This brief records a search for the strain along [111] under uniaxial stress that brings the uniaxial stress of Si3N4 (I-43d) to 5.496 GPa, to within 1.000 GPa, using PBE as implemented in VASP 6.6.1. Calculations are available only at the following settings: -2.4, -1.2, +1.2 and +2.4 %.

A first calculation is made at −2.4 %, with the result −12.347 GPa. At this stage the result is too low. It is known that more stretching needs more tensile stress. The search therefore moves to −1.2 %, where the value is −6.040 GPa. From the last two runs, a linear estimate puts the target at approximately +1.0 %. The nearest setting that can be used is +1.2 %, which gives 5.789 GPa. The target is thereby reached within the tolerance, which ends the search after a total of three runs.